The task is to find a crystal with a bulk modulus of 65.2 GPa, within 0.9 GPa, among 8 crystals that contain lanthanum. Each candidate is calculated separately with PBE in GPAW 26.7.0. The table below lists the formation energy of each candidate, as known from earlier calculations.

| candidate | structure | formation energy (eV/atom) |
|---|---|---|
| LaP | rock salt | -1.5997 |
| LaMgAlAu | F-43m | -0.4928 |
| LaS | rock salt | -2.1744 |
| LaSb | rock salt | -1.2782 |
| Li2LaIn | Heusler | -0.3323 |
| LaSnPb2 | P4/mmm | -0.4917 |
| Li3LaAsP | P3m1 | -1.0252 |
| LaAs | rock salt | -1.5649 |

Among crystals that contain lanthanum, a higher formation energy has in earlier results mostly gone together with a lower bulk modulus. The search draws on this tendency.

A first calculation for LaS gives a bulk modulus of 81.0 GPa. This is too high, so a crystal with a higher formation energy comes next. It is LaSb, with a formation energy of -1.2782 eV/atom, and it gives 52.5 GPa. By a linear estimate from the last two results, the target corresponds to a formation energy near -1.6776 eV/atom. The closest remaining candidate is LaP (-1.5997 eV/atom), which yields 72.6 GPa. The straight line through the previous two results points to a formation energy of about -1.4813 eV/atom. The nearest candidate left is LaAs, whose formation energy is -1.5649 eV/atom. The result is 65.7 GPa. The tolerance is satisfied. The search ends with this crystal.